This section determines, by r2SCAN calculations in VASP 6.6.1, the share of Al replaced by Ge that brings the lattice parameter b of Al7Co (P2/m) to 2.8119 Å with a tolerance of 0.0020 Å. Runs may be carried out at 0, 3.57, 7.14 and 14.29 %, and at no other settings.

The first run, at 14.29 %, gives 2.8264 Å. The first run was made at one end of the range of settings, and its value came out too high. Only settings on one side of it therefore remain, so 3.57 % was run next, giving 2.8087 Å. The last two points, joined by a straight line, meet the target at around 5.5 %. Taking the nearest available setting, 7.14 %, the result is 2.8165 Å. The target of 2.8119 Å falls between the results for 3.57 % and 7.14 %, two neighbouring settings, and outside the tolerance of both. The search therefore closes with no setting found. The nearest result is 2.8087 Å, from 3.57 %, and a straight-line estimate places the target at about 5.0 %.